# Refractive index across crystals of space group Pm-3m: finding a match to the target

Out of 11 crystals of space group Pm-3m, which one has a refractive index of 1.695 within 0.030? Candidates are calculated one at a time with PBEsol in VASP to answer this. Here are the values of minimum direct gap for the candidates, all from earlier calculations:

| candidate | minimum direct gap (eV) |
|---|---|
| Sr4Te3S | 1.67 |
| Na4Br3Cl | 4.26 |
| Ca3AsBr3 | 1.50 |
| Na3ClO | 2.07 |
| Li4Br3Cl | 5.25 |
| SrCa3F8 | 6.99 |
| Mg3SbH3 | 1.54 |
| Sr3AsCl3 | 1.48 |
| Mg3ZnO4 | 3.36 |
| BaSr3O4 | 2.31 |
| GaAl3N4 | 1.96 |

Earlier results for crystals of space group Pm-3m show that those with a larger minimum direct gap mostly have a lower refractive index, which helps guide the choice of the next candidate.

1. The first candidate is Ca3AsBr3, and its refractive index comes out at 2.302.
2. Being too high, this calls for a candidate with a minimum direct gap that is larger. Na4Br3Cl, at 4.26 eV, gives 1.687.

This is the one we were after, which ends the search after two runs.